Which of 11 crystals that contain bismuth has a minimum direct gap of 1.828 eV, within 0.100 eV? The minimum direct gap is calculated with HSE06@PBE in GPAW 26.7.0, one candidate at a time. Before these calculations, the structures had already been relaxed with PBE.

The following table lists the known mean atomic mass of each candidate:

| candidate | structure | mean atomic mass (u) |
|---|---|---|
| Na2BiH2I | Pm | 63.98 |
| Ca2Mg4Bi3P | Cm | 83.53 |
| Ba2NaLiBi2 | P-62m | 120.42 |
| Cs3KAg2Bi2 | Pm | 133.94 |
| NaBiF4 | R-3m | 51.33 |
| AlBiO3 | R3m | 56.79 |
| InBiO3 | Pnma | 74.36 |
| Cs2InBiBrCl5 | I4mm | 84.68 |
| Sr2BiAsO6 | I4/m | 55.51 |
| Sr2TaBiO6 | Pmm2 | 66.12 |
| AgBiSe2 | P3m1 | 118.70 |

Among crystals that contain bismuth, a higher mean atomic mass usually goes with a smaller minimum direct gap. The search uses this as a guide.

First up is NaBiF4, with a result of 5.975 eV. That is too high, so the next candidate should have a higher mean atomic mass. The choice is Ba2NaLiBi2, whose mean atomic mass is 120.42 u. It gives 1.004 eV. A straight line through the last two results puts the target at a mean atomic mass of about 108.97 u. Of the candidates left, AgBiSe2 comes nearest, at 118.70 u. It gives 1.841 eV. The result falls within the tolerance. This is the crystal the search set out to find.